Using GPAW 26.7.0 with PBE, runs at several settings were made to find the strain along [001] under uniaxial stress at which the minimum direct gap of Al3In2As3P2 (Cm) is 0.977 eV, within 0.010 eV. Only the settings 0, +0.8, +1.6 and +2.4 % were available for the runs.

I started with a run at 0 %, which gives 1.095 eV. Run one used an end setting and came out too high. That leaves settings on one side only. Next is +1.6 %, which gives 0.972 eV. Since this result lies within the tolerance, the search was complete after two runs.